Screening crystals that contain titanium by formation energy

We look for a crystal with a formation energy of -0.4190 eV/atom within 0.0900 eV/atom among 10 crystals that contain titanium. Each candidate gets its own r2SCAN calculation in the unnamed plane-wave code.

From earlier calculations we already know the mean nearest-neighbour distance of every candidate. The table collects these values.

| candidate | structure | mean nearest-neighbour distance (Å) |
|---|---|---|
| CaLaTi2O6 | Fm-3m | 2.1090 |
| Ti3NbSi8 | Cm | 2.4910 |
| Ti4BN3 | Pm-3m | 2.1447 |
| Ti3AlRu2 | P4/mmm | 2.6563 |
| TiTaAlMo | P4mm | 2.7501 |
| Ti3SiC2 | P6_3/mmc | 2.2057 |
| Hf2Ti3NbN6 | Cm | 2.1357 |
| Hf2TiC2N | P3m1 | 2.2320 |
| TiGe2 | P6/mmm | 2.6419 |
| SrTiSnPbO6 | Pmm2 | 2.0698 |

To choose candidates, we use a trend from earlier results: among crystals that contain titanium, a larger mean nearest-neighbour distance mostly comes with a higher formation energy.

1. The search begins with Ti4BN3 and obtains -1.6365 eV/atom.
2. The value lies below the target, so the next candidate has a larger mean nearest-neighbour distance: Ti3NbSi8 at 2.4910 Å, giving -0.5164 eV/atom.
3. We need a larger mean nearest-neighbour distance and take TiGe2, with 2.6419 Å. It returns -0.0350 eV/atom.

We now compare the remaining candidates with the range that the search rule and the results define: a mean nearest-neighbour distance between 2.4910 Å and 2.6419 Å. None of them lies inside it, and the search closes here. The nearest value so far is -0.5164 eV/atom, for Ti3NbSi8.